We look for the share of Al replaced by In at which AlSiCN (P3m1) has a Young's modulus of 284 GPa. A deviation of up to 5 GPa is accepted. The calculations use PBEsol in VASP 6.6.1. The only settings that can be computed are 0, 33.3, 66.7 and 100 %.

The first run is at 100 %. It gives 249 GPa.

The first run was made at a setting at one end of the range, and its value was too low, so only settings on one side remain. The next run therefore uses 66.7 %, which gives 282 GPa. This value is close enough to 284 GPa. The search ends after two runs.